Using VASP with PBEsol, we search for the pressure at which the lattice parameter a of GeSn2C (Pmm2) equals 3.23 Å to within 0.01 Å. Keep in mind that runs are possible at 0, 1.5, 3 and 4.5 GPa and at no other settings.

Our starting point is 0 GPa. There the result is 3.25 Å. We know that pressure usually shortens the lattice parameters. With the current value too high, this points to 3 GPa as the next setting, and the run there gives 3.21 Å. By a linear estimate through the last two runs, the target lies near 1.5 GPa. The run at 1.5 GPa, the nearest available setting, gives 3.23 Å. With this, the target of 3.23 Å is met within the tolerance, and we stop.